Biaxial strain in the (110) plane that gives Ni2PCl (P-4m2) the wanted volume per atom

Calculations with PET-OMat-S in UPET are used to find a suitable biaxial strain in the (110) plane for Ni2PCl (P-4m2). The target is a volume per atom of 15.792 Å³. The tolerance is 0.007 Å³. Only the settings -0.8, 0, +0.8 and +1.6 % are available for runs.

The starting setting is 0 %. The calculated value there is 15.701 Å³. The current value is too low. It is known that stretching a crystal usually gives it more volume. The search therefore moves to +1.6 %, which gives 15.788 Å³. The result matches the target of 15.792 Å³ within the tolerance. No further runs are needed.